At which strain along [110] under uniaxial stress does Sr3Hf2O7 (I4/mmm) reach a density of 7.017 g/cm³, within 0.006 g/cm³? We answer that by running PBEsol calculations in VASP 6.6.1. The runs are limited to -2, -1, 0, +1 and +2 %, with nothing in between.

Starting at 0 %, we get 7.005 g/cm³.

We know that stretching a crystal usually lowers its density. With the current value too low, the sensible next step is -2 %, and that gives 7.065 g/cm³.

Somewhere between -2 % and 0 % is where we want to be. At -1 %, which lies in that range, we get 7.035 g/cm³.

No available setting hits the target. The results for -1 % and 0 %, which are next to each other, lie on either side of 7.017 g/cm³, but both fall outside the tolerance. The closest is 0 %, with 7.005 g/cm³. Linear interpolation between them gives about -0.4 %.

Here is the whole sequence of runs, first to last.

```
strain (%)  density (g/cm³)
0                     7.005
-2                    7.065
-1                    7.035
```